Target: a density of 8.52 g/cm³, within 0.30 g/cm³. Candidates: 10 crystals of the CsCl type. I calculate them one by one with PBEsol, in VASP 6.6.1. Known mean atomic mass for all candidates:

\begin{tabular}{lr}
\hline
candidate & mean atomic mass (u) \\
\hline
TiPd & 77.1 \\
TiRu & 74.5 \\
RbTi & 66.7 \\
HF & 10.0 \\
PbSe & 143.1 \\
NaB & 16.9 \\
MnRh & 78.9 \\
TlS & 118.2 \\
ZnAu & 131.2 \\
CuO & 39.8 \\
\hline
\end{tabular}

For crystals of the CsCl type, I know from earlier results that the density is mostly higher when the mean atomic mass is higher. I pick candidates accordingly.

The first calculation, for HF, gives 2.81 g/cm³.

Below target. The next choice is TiPd, with a higher mean atomic mass of 77.1 u, giving 8.35 g/cm³.

That matches 8.52 g/cm³, so the search ends here.